### Crystals of space group P4/mmm: screening by mean nearest-neighbour distance

This entry searches 10 crystals of space group P4/mmm for a mean nearest-neighbour distance of 2.7465 Å, allowing a deviation of 0.0200 Å. Each candidate is calculated separately with PET-OMat-S in UPET 0.3.1.

Each candidate is listed below with its mean atomic mass, a quantity already known:

| candidate | mean atomic mass (u) |
|---|---|
| LaLuN2 | 85.47 |
| Sn4Te2SeS | 105.13 |
| GaSb | 95.74 |
| MnCuTe2 | 93.42 |
| MgCuPBr | 49.68 |
| Ga2PdPt | 110.24 |
| LaVN2 | 54.47 |
| NbCo2Pt | 101.46 |
| Ba2ZrMnO6 | 51.68 |
| Ta3AlRu2 | 128.66 |

The choice follows a trend seen in earlier results for crystals of space group P4/mmm, in which a higher mean atomic mass mostly goes with a larger mean nearest-neighbour distance. The first candidate is Ga2PdPt, for which the mean nearest-neighbour distance comes out as 2.7056 Å. This is too low, so a crystal with a higher mean atomic mass is taken next: Ta3AlRu2, whose mean atomic mass is 128.66 u. It gives 2.7604 Å. Since this result is within the tolerance, the crystal in question is the one looked for.